Aim: among 14 crystals with the cubic perovskite structure that contain oxygen, find one with a density of 4.30 g/cm³, within 0.10 g/cm³. Candidates are calculated one by one with HSE06 in the unnamed code. The candidates, with their known mean atomic mass:

```
candidate  mean atomic mass (u)
LuAlO3                    49.99
LaAlO3                    42.78
BaFeO3                    48.23
BaScO3                    46.06
BaZrO3                    55.31
SrRuO3                    47.34
BaSnO3                    60.81
BaNbO3                    55.65
SrGeO3                    41.65
CaSiO3                    23.23
SrPbO3                    68.56
SrFeO3                    38.29
BaTaO3                    73.26
SrVO3                     37.31
```

Earlier results suggest a rule for crystals with the cubic perovskite structure that contain oxygen. Those with a higher mean atomic mass mostly show a higher density, and the next candidate is picked accordingly.

LaAlO3 is calculated first and gives 6.60 g/cm³.

That is too high, so next comes a crystal with a lower mean atomic mass: CaSiO3, at 23.23 u. It gives 4.25 g/cm³.

This is the crystal in question, and the search ends.